Candidates among crystals of space group Pm for a chosen mean nearest-neighbour distance

Which of 12 crystals of space group Pm has a mean nearest-neighbour distance of 2.580 Å, to within 0.010 Å? Each candidate is calculated in turn with r2SCAN+D3(BJ) in GPAW.

The mean atomic mass of each candidate is already known and is listed below.

```
candidate,mean atomic mass (u)
In8Te3Se3S2,100
WAsI,129
W2Te3Se,138
HfSnTe3S,119
Al6Ga2Te3Se5,67
Mo2SeS3,61
NbGaSe2S2,64
PtW2MoTe8,140
W4TeSe3S4,102
WMo3Te7S,116
TaNbW2Se7S,102
Hf2Sn2Se3S5,83
```

Among crystals of space group Pm, a higher mean atomic mass has mostly gone with a larger mean nearest-neighbour distance in earlier results. The search uses this to pick the next candidate.

1. The first calculation, for PtW2MoTe8, gives a mean nearest-neighbour distance of 2.701 Å.
2. The result exceeds the target, so a crystal with a lower mean atomic mass is needed. WMo3Te7S, with 116 u, gives 2.675 Å.
3. As the result is too high, the search moves to a lower mean atomic mass, choosing In8Te3Se3S2 (100 u). This gives 2.659 Å.
4. Since this lies above the target, the next candidate is Hf2Sn2Se3S5, with a lower mean atomic mass of 83 u. It gives 2.577 Å.

This is the crystal being sought, so the search ends here.